The mean nearest-neighbour distance of Al2Os (I4/mmm) as a function of biaxial strain in the (001) plane

For Al2Os (I4/mmm), we seek the biaxial strain in the (001) plane at which the mean nearest-neighbour distance equals 2.579 Å within 0.003 Å, using r2SCAN calculations in the unnamed code. For reference, the available settings are -1.6, -0.8, 0, +0.8 and +1.6 %, and no others.

We begin at 0 %, which gives 2.604 Å. The current value is too high. From physics, stretching a crystal usually moves its atoms apart, so the search steps to -1.6 %. This gives 2.577 Å. This lies within the tolerance, so the search ends after two runs. For reference, interpolating the results gives about -1.481 % as the setting for exactly 2.579 Å.